The aim is to find the pressure at which NdZn2Si2 (I4/mmm) attains a density of states near the Fermi level of 2.427 states/eV per atom, to within 0.010 states/eV per atom. Calculations with LDA in FLEUR provide the answer. Before these calculations, the crystal structures had been relaxed with PBEsol. We restrict the runs to 0, 2, 4 and 8 GPa, and no intermediate settings are computed.

A first run at 0 GPa returns 2.643 states/eV per atom. With the first run at the edge of the range and its value too high, every remaining candidate lies on one side. The search turns to 4 GPa and obtains 2.529 states/eV per atom. A straight line through the last two runs reaches the target at about 7.6 GPa. The nearest available setting is 8 GPa, and it gives 2.427 states/eV per atom. This value, 2.427 states/eV per atom at 8 GPa, meets the target, and the search stops.

The next table sets out each of these runs in the order in which they were performed.

| pressure (GPa) | DOS within 0.2 eV of the Fermi level (states/eV per atom) |
|---|---|
| 0 | 2.643 |
| 4 | 2.529 |
| 8 | 2.427 |